The question was which of 12 crystals that contain arsenic would give a density of 4.17 g/cm³, with a tolerance of 0.10 g/cm³. Candidates were calculated one after the other with PBE in the unnamed plane-wave code.

The table below gives the mean atomic mass of every candidate, which was known beforehand.

| candidate | mean atomic mass (u) |
|---|---|
| Ga2BAs3 (I4/mmm) | 63 |
| InAs3 (Fm-3m) | 85 |
| HfGa2As2 (P6/mmm) | 94 |
| In2As3 (P-3m1) | 91 |
| Ga3AlAs4 (Cm) | 67 |
| AlIn3As4 (I-42m) | 84 |
| Sc7As (P-3m1) | 49 |
| SnAs2 (I4/mmm) | 90 |
| PtAs2 (Pa-3) | 115 |
| Al3InAs4 (Cm) | 62 |
| GaAs (Pmmm) | 72 |
| RbAs2 (Fmmm) | 78 |

We used a trend seen in earlier results for crystals that contain arsenic: a higher mean atomic mass mostly went with a higher density.

We started with SnAs2, which gave 6.58 g/cm³. With the result too high, we chose Ga3AlAs4, whose mean atomic mass of 67 u was lower. Its calculation gave 4.70 g/cm³. The last two results, joined by a straight line, suggested a mean atomic mass of about 61 u. The next run was therefore for Al3InAs4, at 62 u, and gave 4.13 g/cm³. This was the crystal in question, found after three runs.